This section searches 12 crystals of space group Pmm2 for a formation energy of -0.3025 eV/atom within 0.0300 eV/atom, calculating one candidate after another with PBEsol in VASP.

The mean atomic mass of each candidate, known beforehand, is given in the table.

<table>
<tr><th>candidate</th><th>mean atomic mass (u)</th></tr>
<tr><td>SrHgAsBr</td><td>111</td></tr>
<tr><td>InNi6CuAu4</td><td>110</td></tr>
<tr><td>BaSrAl2Pt2</td><td>112</td></tr>
<tr><td>TaCr2MoN4</td><td>55</td></tr>
<tr><td>GaIn7As8</td><td>92</td></tr>
<tr><td>Al5InAs4N2</td><td>48</td></tr>
<tr><td>PtRhMo2</td><td>122</td></tr>
<tr><td>KAlTeS</td><td>56</td></tr>
<tr><td>CaTiAsBr</td><td>61</td></tr>
<tr><td>HfNiSi2</td><td>73</td></tr>
<tr><td>InAgAu2</td><td>154</td></tr>
<tr><td>TaNb2GeO8</td><td>47</td></tr>
</table>

Rule from earlier results, limited to crystals of space group Pmm2: a higher mean atomic mass mostly goes with a higher formation energy. This rule guides the choice.

1. Run 1: InAgAu2, -0.1321 eV/atom.
2. Too high. Next: BaSrAl2Pt2, with a lower mean atomic mass (112 u). Result: -0.7024 eV/atom.
3. Since the value lies below the target, PtRhMo2 is chosen for its higher mean atomic mass of 122 u. It yields -0.3102 eV/atom.

This is the crystal sought. The search is complete after three runs.